The question was which of 12 crystals of space group R3m would give a density of 5.025 g/cm³, with a tolerance of 0.200 g/cm³. Candidates were calculated one after the other with r2SCAN+rVV10 in the unnamed plane-wave code. Before the search, the mean atomic mass of every candidate was already known. The values are listed here.

| candidate | mean atomic mass (u) |
|---|---|
| WSe2 | 113.93 |
| La4Te3S3 | 103.46 |
| SnPbSeS | 109.24 |
| ReTeS | 115.29 |
| Ga5Sb3P2 | 77.58 |
| GeSb2S4 | 63.48 |
| MgZnO2 | 30.42 |
| WTe2 | 146.35 |
| Al3GaInSb5 | 87.43 |
| WS2 | 82.65 |
| Si7Sn3 | 55.27 |
| SiSnPbC | 91.50 |

We used a trend seen in earlier results for crystals of space group R3m: a higher mean atomic mass mostly went with a higher density. The calculation for the first candidate, ReTeS, gave 9.122 g/cm³. That was too high, so a crystal with a lower mean atomic mass came next: Si7Sn3, whose mean atomic mass was 55.27 u. It gave 3.812 g/cm³. Drawing a straight line through the last two results gave a mean atomic mass of about 68.98 u for the target. We chose GeSb2S4, whose mean atomic mass of 63.48 u was nearest among those left, and obtained 4.524 g/cm³. A linear estimate based on the last two results gave a mean atomic mass of about 69.26 u. Ga5Sb3P2, with 77.58 u, came nearest of the candidates left and gave 5.151 g/cm³. This crystal met the requirement, and no further candidates were checked.